The question is which of 13 crystals of space group Pmm2 has a shear modulus of 37.30 GPa, to within 1.00 GPa. To answer it, we calculate the shear modulus candidate by candidate, using PET-MAD-S 1.6+D3(BJ) in UPET 0.3.1. The table below lists the mean nearest-neighbour distance for each candidate, taken from earlier calculations.

```
candidate    mean nearest-neighbour distance (Å)
AlGaIn2Sb4                                  2.70
AlGaIn2P4                                   2.41
In4SbAsP2                                   2.60
YSc3In2N6                                   2.26
Al6Sb2As3P                                  2.49
AlGaIn2As4                                  2.50
TaReMo2S8                                   2.41
Al4SbAsP2                                   2.43
Al3InSbAsP2                                 2.45
Cd3HgSe2S2                                  2.57
Zn3HgSe2S2                                  2.40
Cd2Hg2SeS3                                  2.56
Zn2Cd2TeS3                                  2.44
```

We can use a trend seen in earlier results for crystals of space group Pmm2. Those with a larger mean nearest-neighbour distance mostly have a lower shear modulus, which tells us where to look.

The first candidate is AlGaIn2Sb4, which gives 22.96 GPa. That is too low, so next we try a crystal with a smaller mean nearest-neighbour distance: In4SbAsP2, whose mean nearest-neighbour distance is 2.60 Å. It gives 25.58 GPa. Since the result is too low, the next candidate should have a smaller mean nearest-neighbour distance. We take Cd3HgSe2S2 (2.57 Å) and get 13.66 GPa. This time the rule of thumb did not work: the result for Cd3HgSe2S2 moved away from the target. Other things besides the mean nearest-neighbour distance matter, and the search goes on. Since the result is too low, the next candidate should have a smaller mean nearest-neighbour distance. We take Al6Sb2As3P (2.49 Å) and get 37.12 GPa. This crystal meets the target of 37.30 GPa, so no more candidates need to be checked. In total the search took four runs.